The task is to find which of 10 crystals with the wurtzite structure reaches an elastic constant C11 of 97.5 GPa ±10.0 GPa. Candidates are run one by one with SevenNet-0 in SevenNet 0.13.0. The mean nearest-neighbour distance of every candidate is already known from previous calculations:

\begin{tabular}{lr}
\hline
candidate & mean nearest-neighbour distance (Å) \\
\hline
MgO & 1.9946 \\
MgS & 2.4647 \\
MgSe & 2.5978 \\
ZnS & 2.3605 \\
AlSb & 2.6974 \\
InP & 2.5741 \\
CuO & 1.9392 \\
AlN & 1.9011 \\
WN & 2.0057 \\
SiGe & 2.4272 \\
\hline
\end{tabular}

Among crystals with the wurtzite structure, those with a larger mean nearest-neighbour distance have mostly had a lower elastic constant C11 in earlier results. That guides which candidate to try.

CuO goes first and gives an elastic constant C11 of 146.4 GPa. Too high. A larger mean nearest-neighbour distance should help, so WN (2.0057 Å) comes next and yields 367.6 GPa. The result of WN moved away from the target, so the mean nearest-neighbour distance is only part of the picture. Since the value is too high, the next candidate is AlSb, whose mean nearest-neighbour distance is larger (2.6974 Å). Result: 74.1 GPa. A straight line through the last two results puts the target at a mean nearest-neighbour distance of about 2.6423 Å. Closest among those left is MgSe (2.5978 Å), which gives 76.5 GPa. Too low. A smaller mean nearest-neighbour distance should help, so the next candidate is InP, with a mean nearest-neighbour distance of 2.5741 Å. It gives 102.1 GPa. This crystal fits, so the search stops.